## Search for a given minimum direct gap in crystals of space group I4_1/a

Which of 14 crystals of space group I4_1/a reaches a minimum direct gap of 2.280 eV, within 0.100 eV? PBEsol calculations in Quantum ESPRESSO test one candidate at a time.

From earlier calculations, the candidates have the following formation energies:

```
candidate  formation energy (eV/atom)
CaSO4                         -2.2701
SrWSe4                        -0.6872
InAsO4                        -1.4230
BaWO4                         -2.6772
NaTcO4                        -1.6853
KTcO4                         -1.7638
RbTcO4                        -1.7659
HfTiO4                        -3.3915
MoPbO4                        -1.8693
ZrTiO4                        -3.3374
SrWO4                         -2.7029
CaWO4                         -2.6922
TiGeO4                        -2.3567
ZrHfO4                        -3.5742
```

For crystals of space group I4_1/a, earlier results suggest that the minimum direct gap is mostly smaller where the formation energy is higher, so the choice follows the formation energy.

Starting with BaWO4, the calculated minimum direct gap is 4.704 eV.

The result is too high. Next comes InAsO4, whose formation energy is higher (-1.4230 eV/atom). It gives 1.499 eV.

The linear estimate from the last two results is a formation energy of about -1.7286 eV/atom. The closest remaining candidate is KTcO4, at -1.7638 eV/atom: 3.374 eV.

From the last two results, a straight line points to a formation energy near -1.5650 eV/atom. NaTcO4 is nearest among those left, with -1.6853 eV/atom, and gives 2.883 eV.

Outcome: none. By the search rule and the results so far, the formation energy should lie between -1.6853 eV/atom and -1.4230 eV/atom. No remaining candidate has a formation energy in that interval. The nearest value came from NaTcO4 (2.883 eV).